Screening films with (11-20) faces for a desired ionisation energy

Which of 11 films with (11-20) faces has an ionisation energy of 4.443 eV, within a tolerance of 0.090 eV? To answer this, the ionisation energy of individual candidates is calculated in turn with optB88-vdW in CP2K. Structural relaxation had been carried out beforehand with r2SCAN, and the resulting structures were used without further change.

The band gap of each candidate is known from earlier calculations and is listed in the following table.

```
candidate,crystal structure,film,band gap (eV)
Sc3AlN4(11-20),R-3m,7.7 Å,0.3
GaInAs2(11-20),R3m,6.2 Å,0.4
InBP2(11-20),R3m,5.4 Å,0.2
GaCuO2(11-20),R-3m,5.9 Å,0.6
TaSiC2(11-20),R3m,6.4 Å,0.2
Sr2Au2AsP(11-20),P-6m2,4.4 Å,0.6
Cs2O(11-20),R-3m,8.2 Å,0.7
ZnCd4Te5(11-20),R3m,9.1 Å,1.5
Al3In2P5(11-20),R3m,6.0 Å,0.7
Al2GaAsP2(11-20),P3m1,3.9 Å,2.1
SrBi2O6(11-20),P-31m,11.2 Å,0.8
```

For films with (11-20) faces, previous results suggest that the band gap and the ionisation energy tend to rise together: those with a larger band gap mostly have a higher ionisation energy. This serves as a guide in the present search.

Starting with GaInAs2(11-20), the calculated ionisation energy is 5.127 eV.

Since the result exceeds the target, the next candidate is chosen with a smaller band gap. This is InBP2(11-20), with a band gap of 0.2 eV, and its calculation yields 4.428 eV.

The deviation from the target lies within the tolerance. This crystal is accordingly the one sought, found after two runs.